At what strain along [1-100] under uniaxial stress does ScGaInN3 (P3m1) reach a minimum direct gap of 0.82 eV, to within 0.01 eV? To find out, we run PBEsol calculations in GPAW 26.7.0 at several settings. Structure relaxation was done in an earlier step, using PBE. Calculations are possible at 0, +0.75, +1.5 and +2.25 %, and at no other settings.

At 0 %, the first calculation comes out at 0.89 eV.

With the first run at the end of the range already too high, every remaining candidate lies on one side. The workflow picks +1.5 % and obtains 0.82 eV. This meets the target within the tolerance. The search took two runs in total.